We want the biaxial strain in the (001) plane that brings the density of YIn2N3 (Immm) to 7.23 g/cm³. A deviation of up to 0.01 g/cm³ is accepted. The runs use PET-OMat-S, in UPET. Calculations can be run at -0.8, 0, +0.8 and +1.6 %, and at no other setting.

To begin, we take +1.6 %. This yields 7.15 g/cm³. The result so far is too low. Physics gives a guide here: stretching a crystal usually lowers its density. Following it, we choose 0 % and obtain 7.32 g/cm³.

On a straight line through the last two results, the target lies at about +0.85 %. At +0.8 %, the nearest available setting, we get 7.24 g/cm³. That lies within the tolerance. The search is complete after three runs.